The task is to find which of 9 crystals with the rock-salt structure has a net spin moment per atom of 1.96 μB, to within 0.06 μB. The net spin moment per atom is calculated for one candidate at a time with PBEsol in PySCF. Values of density of states near the Fermi level from earlier calculations are available for all candidates and are given here.

| candidate | DOS within 0.2 eV of the Fermi level (states/eV per atom) |
|---|---|
| GdAs | 0.128 |
| FeO | 0.608 |
| HoAs | 6.960 |
| GdS | 0.401 |
| EuO | 0.482 |
| MnTe | 0.625 |
| MnO | 0.463 |
| GdN | 0.053 |
| GdP | 0.126 |

Past results for crystals with the rock-salt structure suggest that a higher density of states near the Fermi level mostly means a smaller net spin moment per atom, and this is used to guide the search. We began with MnO, which gives 2.33 μB. The value exceeds the target. We therefore moved to MnTe, whose density of states near the Fermi level is higher at 0.625 states/eV per atom, and obtained 2.21 μB. Since the value is too high, the search moves to a higher density of states near the Fermi level and takes HoAs (6.960 states/eV per atom), which yields 1.99 μB. That matches the target of 1.96 μB, so this is the crystal being looked for.